Task: find the strain along [0001] under uniaxial stress at which the density of Ti2GeC (P6_3/mmc) reaches 5.733 g/cm³, within 0.004 g/cm³. Calculations with PBEsol in VASP answer this. Runs are possible only at -1.5, -0.75, 0, +0.75 and +1.5 %.

Run one: -0.75 %, giving 5.775 g/cm³.
So far the result is too high, and stretching a crystal usually lowers its density. That points to 0 %, which gives 5.755 g/cm³.
By a linear estimate, the target lies near +0.82 %. The next run uses the nearest setting, +0.75 %, and returns 5.735 g/cm³.
Close enough to 5.733 g/cm³. The search stops after three runs.